# Strain along [111] under uniaxial stress as a control on the minimum direct gap of Si3As4 (P-43m)

For Si3As4 (P-43m), the question is which strain along [111] under uniaxial stress yields a minimum direct gap of 0.60 eV within 0.02 eV. Calculations with GLLB-SC, carried out in GPAW, provide the answer. The geometries were taken from an earlier relaxation with r2SCAN. It should be kept in mind that the calculations were restricted to -4.5, -3, -1.5 and 0 %.

We begin at 0 %, where the calculation yields 1.02 eV. With the extreme setting already giving too high a value, the search can only proceed in one direction. The next run therefore uses −1.5 %, and the value it gives is 0.87 eV.

A straight line through the last two runs reaches the target at about −4.2 %. The nearest available setting is −4.5 %, which gives 0.60 eV. With the result now inside the tolerance, the search ends. It required three runs in all.